The transverse strain of ZnSiO3 (R-3) as a function of strain along [1-100] under uniaxial stress

This exercise finds the strain along [1-100] under uniaxial stress giving ZnSiO3 (R-3) a transverse strain of 0.211 %, within 0.050 %. All runs are MACE-MPA-0 calculations in MACE. The choice of settings is limited to -1.5, -0.75, +0.75 and +1.5 %.

We start at −1.5 % and obtain 0.520 %.

The value so far is too high. Since a crystal that is stretched in one direction usually shrinks across it, the next run uses −0.75 %. It gives 0.237 %.

This falls within the tolerance. The search is complete after two runs.